### Searching among crystals of space group R-3m that contain oxygen for a crystal with a target elastic constant C33

Target: an elastic constant C33 of 41.96 GPa, within 10.00 GPa, among 11 crystals of space group R-3m that contain oxygen. Method: SevenNet-l3i5 in SevenNet, one candidate per run.

The volume per atom of each candidate is known from earlier calculations and is listed in the table below.

```
candidate	volume per atom (Å³)
MgZn4Cd3O8	11.46
YAgO2	17.08
Mg4Zn3O7	9.88
TlCu3O2	16.48
TiSnO2	17.01
AlGa3Ag4O8	12.25
Sn2SeO3	17.51
Mg4ZnO5	9.75
GaAgO2	12.55
LaAgO2	19.81
ScAgO2	14.22
```

In earlier results for crystals of space group R-3m that contain oxygen, those with a larger volume per atom mostly had a lower elastic constant C33. This trend is used to decide which candidate to try next.

Candidate 1 is MgZn4Cd3O8, giving 232.46 GPa. The value is too high. We move to a larger volume per atom and take TiSnO2 (17.01 Å³), which gives 36.86 GPa. This crystal is the one that was looked for, so the search ends here.